Among 15 films that contain gallium, one with an ionisation energy of 5.13 eV (within 0.09 eV) is sought. Candidates are calculated one after the other with PBEsol in Quantum ESPRESSO 7.5.

Earlier calculations provide band gap for all candidates, as summarised below.

| candidate | crystal structure | film | band gap (eV) |
|---|---|---|---|
| Sc2Ga3N5(110) | – | 8 Å, Sc at the surface | 0.6 |
| Al3Ga2AsP4(010) | Cm | 7.8 Å | 1.2 |
| GaAlP2(11-20) | R3m | 3.9 Å | 2.0 |
| GaAuO3(010) | Cc | 6.3 Å | 1.5 |
| AgGaS2(110) | I-42d | 6.0 Å | 1.8 |
| Ga2InSbP2(11-20) | P3m1 | 6.1 Å | 0.2 |
| GaInAsN(11-20) | P3m1 | 7.5 Å | 0.6 |
| ScAlGaN3(110) | I4mm | 8.6 Å | 1.6 |
| Al3Ga2SbAs4(11-20) | R3m | 8.2 Å | 0.8 |
| GaN(110) | zinc blende | 7.9 Å | 1.6 |
| ScGa2InO6(10-10) | P-3m1 | 5.7 Å | 2.1 |
| GaInN2(11-20) | R3m | 10.1 Å | 0.7 |
| Ga3AsP2(110) | Cmc2_1 | 11.4 Å | 1.3 |
| Al4GaP5(100) | Imm2 | 7.7 Å | 1.3 |
| AlGa3As2P2(010) | Cm | 3.9 Å | 1.7 |

Among films that contain gallium, band gap and ionisation energy mostly rise together according to earlier results. This trend was used to pick the next candidate.

The search begins with GaAuO3(010). Its ionisation energy comes out as 6.53 eV. As the result is above the target, Sc2Ga3N5(110) was chosen next for its smaller band gap (0.6 eV). This gives 3.12 eV. From a straight line through the two most recent results, a band gap of about 1.1 eV is expected to meet the target. Al3Ga2AsP4(010), with 1.2 eV, is nearest among those left and yields 5.53 eV. This is too high, so a crystal with a smaller band gap is taken next: Al3Ga2SbAs4(11-20), with a band gap of 0.8 eV. It gives 5.08 eV. The search therefore stops here, since this is the crystal that was sought.